## Finding the pressure that gives Ir (fcc) a chosen density

The aim here is to find the pressure at which Ir (fcc) has a density of 23.317 g/cm³, within 0.040 g/cm³. The density was calculated with rSCAN in GPAW 26.7.0. Only the settings 0, 5, 10 and 15 GPa are accessible in these calculations.

We started at 0 GPa, which gives 22.485 g/cm³. Our value is too low. We know that pressure raises the density, so the next setting to try is 5 GPa, and it yields 22.779 g/cm³. Fitting a straight line to the last two points gives an estimate of about 14.1 GPa. The next run is at the nearest available setting, 15 GPa, and gives 23.324 g/cm³. This value is close enough to the target of 23.317 g/cm³, and no further runs are needed.